Finding the biaxial strain in the (001) plane at which K4Ag2BiAs (Amm2) reaches a target band gap

For K4Ag2BiAs (Amm2), the aim is to find the biaxial strain in the (001) plane at which the band gap comes to 1.025 eV, within 0.005 eV, using PBEsol calculations in CP2K. Only the settings -1.5, 0, +1.5 and +3 % were available for the runs.

A first run is made at 0 % and gives 1.007 eV. The value is too low. Which way to move is not yet known from one run, so +1.5 % is tried next and gives 0.969 eV. The direction of the last step was wrong, and −1.5 %, on the opposite side, is tried next. The result is 1.027 eV. This is within the tolerance, so the search ends here. An interpolation between the runs puts exactly 1.025 eV at about −1.35 %.

In the table below, the runs described above appear in the order in which they were carried out.

| strain (%) | band gap (eV) |
|---|---|
| 0 | 1.007 |
| 1.5 | 0.969 |
| −1.5 | 1.027 |